Selection from films that contain magnesium by surface energy

This search looked among 9 films that contain magnesium for one with a surface energy of 0.49 J/m², within 0.04 J/m², calculating one candidate after another with SevenNet-0 in SevenNet. Earlier calculations had already given the mean nearest-neighbour distance of every candidate. These values are listed below.

```
candidate          crystal structure    film  mean nearest-neighbour distance (Å)
Mg3Zn2CdO6(10-10)               P31m  10.0 Å                                1.967
MgCd2Te3(11-20)                 P3m1   4.6 Å                                2.771
MgSiN2(11-20)                   P3m1   4.7 Å                                1.775
BaMg2(10-10)                P6_3/mmc  11.4 Å                                3.339
MgGeAs2(110)                   I-42d   6.3 Å                                2.476
MgZnCd3Te5(11-20)                R3m   4.5 Å                                2.724
MgZnNF(11-20)                  P-6m2   5.3 Å                                1.952
MgZnSeS(11-20)                  P3m1  10.0 Å                                2.403
YMgTl(10-10)                   P-62m  12.9 Å                                3.012
```

Among films that contain magnesium, earlier results had shown that the surface energy was mostly lower where the mean nearest-neighbour distance was larger. The candidates were picked with this in mind.

MgCd2Te3(11-20) came first and gave a surface energy of 0.17 J/m². The value was below the target. A smaller mean nearest-neighbour distance was needed, and MgZnSeS(11-20), at 2.403 Å, gave 0.43 J/m². Being too low, the result pointed to a smaller mean nearest-neighbour distance. Mg3Zn2CdO6(10-10) (1.967 Å) was calculated next and gave 1.07 J/m². No untried candidate was found with a mean nearest-neighbour distance between 1.967 Å and 2.403 Å, the range in which the results and the search rule placed the wanted crystal. The nearest value recorded was 0.43 J/m², for MgZnSeS(11-20). The search was closed at that point.